## Which share of Se replaced by S gives CdSe (zinc blende) the mean nearest-neighbour distance we want?

Calculations with r2SCAN, run in VASP 6.6.1, are used here to find the share of Se replaced by S that brings the mean nearest-neighbour distance of CdSe (zinc blende) to 2.581 Å within 0.006 Å. Not every setting is open to calculation. Runs can be carried out at 0, 25, 50, 75 and 100 % only.

Starting at 75 %, the calculation gives 2.567 Å.

That is too low, and one run does not show which way to go, so a second run is made at 25 %. It gives 2.601 Å.

A linear estimate puts the target at about 54 %. With 50 % as the closest available setting, the calculation returns 2.584 Å.

That meets the target: at 50 %, the value is 2.584 Å, after three runs in all.

The table below lists every run described above, in the order in which it was made.

| share replaced (%) | mean nearest-neighbour distance (Å) |
|---|---|
| 75 | 2.567 |
| 25 | 2.601 |
| 50 | 2.584 |